For BaSnO3 (cubic perovskite), the share of Ba replaced by Sr is sought at which the mean nearest-neighbour distance equals 2.201 Å within a tolerance of 0.002 Å. The calculations are done with rigid-ion Morse in LAMMPS 22 Jul 2025. The settings for which runs can be made are limited to 0, 25, 75 and 100 %. Values between or beyond these cannot be calculated.

Starting at 25 %, the calculation gives 2.225 Å.

As the value exceeds the target and one point gives no direction, a second calculation is carried out at 75 %. It yields 2.209 Å.

The straight line through the two most recent results meets the target at roughly 100 %. At 100 %, the nearest setting available, the result is 2.202 Å.

This lies within the tolerance of the target value, and no further runs are needed.